Biaxial strain in the (001) plane and the density of Al2GaInN4 (Cm)

For Al2GaInN4 (Cm), we look for the biaxial strain in the (001) plane at which the density equals 4.908 g/cm³ within a tolerance of 0.010 g/cm³. The answer is found by running PBE calculations in CP2K at several settings. Calculations in this data set can be run only at -2, -1, 0, +1 and +2 %, and no intermediate settings are available.

At 0 %, the starting point, the calculation yields 4.970 g/cm³.

The result up to here was too high. Given that stretching a crystal usually lowers its density, the appropriate next setting was +1 %, and it gave 4.910 g/cm³.

The result falls within the tolerance around the target 4.908 g/cm³, which ended the search after two runs.